**Finding the biaxial strain in the (0001) plane at which CaZn2Sb2 (P-3m1) reaches a target volume per atom**

The volume per atom of CaZn2Sb2 (P-3m1) is to be brought to 24.59 Å³, within 0.02 Å³, by choosing the biaxial strain in the (0001) plane. The calculations use the unnamed code with PBEsol. Calculations can be done at -1.5, -1, -0.5 and 0 % and at no other setting.

The first run, at 0 %, gives 24.74 Å³. It is known that stretching a crystal usually gives it more volume. With the current value too high, the search continues at -0.5 %, which yields 24.59 Å³. This agrees with 24.59 Å³ to within the tolerance, and the search is complete.